Among 16 crystals that contain germanium, one with a mean nearest-neighbour distance of 2.39 Å is wanted. Results within 0.03 Å count as a match. The mean nearest-neighbour distance comes from SevenNet-0 calculations in SevenNet, done for one candidate after another.

The following table gives the mean atomic mass of each candidate, which is already known.

```
candidate,mean atomic mass (u)
ZnIn4GeN6 (Cm),56.78
Hf2SiGeO8 (I-4m2),48.81
Ti2TaPd3Ge3 (Amm2),90.43
Ni4Si3Ge (R3),48.96
TiVGe4 (F222),64.89
ZrSi2Ge4SnO16 (Cm),33.86
Si3Ge (P-4m2),39.22
Si5GeN8 (R-3m),23.22
TiGe3O8 (P2/m),32.81
TiGeO4 (Pnc2),30.75
TiGe2 (Fddd),64.38
Si3Ge5Sn2 (Imm2),68.48
ZrSiGe2O6 (P4/mmm),36.06
VW3Si4Ge4 (Imm2),83.78
Mo2SiGe (Heusler),73.15
Ge3As4 (P6_3),73.94
```

Among crystals that contain germanium, a higher mean atomic mass mostly goes with a larger mean nearest-neighbour distance. This is known from earlier results. It helps us choose the next candidate. The first candidate is TiGe3O8. Its mean nearest-neighbour distance comes out as 1.91 Å. The last result is below the target. So I looked for a higher mean atomic mass. TiGe2 has a mean atomic mass of 64.38 u and gives 2.67 Å. I drew a straight line through the last two results. It meets the target at a mean atomic mass of roughly 52.75 u. Ni4Si3Ge is nearest to this, with 48.96 u, and gives 2.39 Å. The target of 2.39 Å is met within the tolerance. The search over crystals took three runs.